Searching crystals of three elements for a target minimum direct gap

To find which of 13 crystals of three elements reaches a minimum direct gap of 2.11 eV within 0.10 eV, the candidates are calculated in turn with PBE0@PBE in GPAW 26.7.0. Before these calculations, the structures had been relaxed with a different method, PBEsol.

For all candidates, the mean atomic mass is available before the search begins. The values are as follows.

| candidate | structure | mean atomic mass (u) |
|---|---|---|
| Si4PbC5 | I-4 | 38.0 |
| ZrPb3O5 | I4/mcm | 88.1 |
| NaLiS | P4/nmm | 20.7 |
| ZnIn2O4 | spinel | 51.3 |
| HfSi2N4 | Pm | 41.5 |
| Si7Ge8Sn | P-4m2 | 56.0 |
| SiGe3C4 | P-43m | 36.8 |
| Li3NbO8 | I-42m | 20.1 |
| Ba3GaN3 | P6_3/m | 74.8 |
| LiInS2 | Pna2_1 | 46.5 |
| Li4NCl | R-3m | 12.9 |
| K2MgH4 | I4/mmm | 15.2 |
| SrMgO2 | Pnma | 36.0 |

For crystals of three elements, earlier results indicate that the minimum direct gap is mostly smaller where the mean atomic mass is higher. The search uses this to decide which candidate to try.

Starting with K2MgH4, the calculated minimum direct gap is 5.69 eV.

Because the value is too high, the search turns to Ba3GaN3, which has a higher mean atomic mass (74.8 u). The calculation gives 2.04 eV.

This crystal is the one that was looked for, so the search ends here.